We want the surface energy of AgSe (zinc blende) to come to 0.439 J/m², give or take 0.004 J/m², and we look for the thickness of a film with (110) faces that does this. Each run is a PBEsol calculation in GPAW with local orbitals. Keep in mind that runs are possible only at 6.2, 8.3, 10.3 and 12.4 Å.

We begin with 12.4 Å, which gives 0.355 J/m².

The first run used a setting at one end of the range, and its value came out too low. That leaves only settings on one side, so the next run uses 10.3 Å, which gives 0.364 J/m².

The last step went the right way but not far enough, so we go further, to 8.3 Å. This gives 0.405 J/m².

We moved in the right direction, just not far enough. The next run, at 6.2 Å, gives 0.439 J/m².

Since this lies within the tolerance, we stop here.

The table below lists every run described above, in the order in which it was made.

| thickness (Å) | surface energy (J/m²) |
|---|---|
| 12.4 | 0.355 |
| 10.3 | 0.364 |
| 8.3 | 0.405 |
| 6.2 | 0.439 |